# Finding the pressure that gives ZrO2 (fluorite) the wanted band gap

Task: find the pressure at which the band gap of ZrO2 (fluorite) reaches 3.344 eV, within 0.005 eV. Each trial is a PBE calculation in VASP. The settings that can be run are 0, 3, 6 and 9 GPa, and nothing in between.

Starting at 0 GPa, the result is 3.307 eV. Since the starting setting was an extreme one and its result came out too low, the search can only move in one direction. Trying 6 GPa gives 3.374 eV. From a linear estimate based on the last two runs, the target lies near 3.3 GPa. The closest setting we can use is 3 GPa, giving 3.341 eV. The target of 3.344 eV is now met within the tolerance, and the search is complete.